Which strain along [0001] under uniaxial stress gives ZrHf2BC2 (P3m1) the density we want

Take ZrHf2BC2 (P3m1). Which strain along [0001] under uniaxial stress gives it a density of 10.31 g/cm³, to within 0.01 g/cm³? We'll find out by running PET-OMAD-S in UPET. We can't pick any setting we like. We can run at -1, 0, +1 and +2 %, and only there.

We start at 0 %. That gives 10.36 g/cm³.

The last value was too high. We know stretching a crystal usually lowers its density. That tells us the side to search. +2 % is next, and it gives 10.25 g/cm³.

The straight line through the last two results reaches the target near +0.9 %. So next is +1 %, the closest we have. That gives 10.31 g/cm³.

That is inside the tolerance. We end the search after three runs.